This entry seeks the biaxial strain in the (0001) plane at which NbP (WC type) has a mean nearest-neighbour distance of 2.5625 Å. A deviation of 0.0010 Å is accepted. The runs use PBE in VASP 6.6.1. Only the settings -1.5, -0.75, 0, +0.75 and +1.5 % are available for runs.

A first calculation at -0.75 % yields 2.5482 Å. The result up to now is too low. The relevant fact is that stretching a crystal usually moves its atoms apart. This points toward 0 %. At 0 % the value is 2.5529 Å. A linear estimate from the last two runs puts the target near +1.53 %. The run is made at +1.5 %, the closest setting. The result is 2.5628 Å. The tolerance is met. The search is complete after three runs.